### Matching a wanted density in Zr2HfTiO8 (I-42m) by changing the biaxial strain in the (110) plane

At what biaxial strain in the (110) plane does Zr2HfTiO8 (I-42m) reach a density of 6.920 g/cm³, to within 0.009 g/cm³? I run r2SCAN calculations in the unnamed code to answer that. Keep in mind that the setup allows -3, -2, -1 and 0 % and nothing else.

My first run is at 0 %. It gives 6.745 g/cm³.

At this point the result is too low, and stretching a crystal usually lowers its density. That points to -2 %, and the run there gives 6.849 g/cm³.

The linear estimate from the last two runs puts the target at about -3.4 %. At -3 %, the closest setting I can use, the value is 6.917 g/cm³.

That is within the tolerance, and the search stops here.